The share of Sr replaced by Ba at which the volume per atom of SrCa5 (C2/m) reaches 44.070 Å³, within 0.060 Å³, is determined from PBE calculations performed with the unnamed code. Calculations were restricted to 0, 33.3, 66.7 and 100 %.

The first run, at 66.7 %, gives 44.892 Å³. A value above the target is obtained, so a second point is required to establish the trend. At 33.3 %, 44.491 Å³ results.

Since the target has not yet been reached, the setting is moved further in the same direction to 0 %, where 44.102 Å³ is obtained. The result falls within the tolerance, and the search was terminated at this point.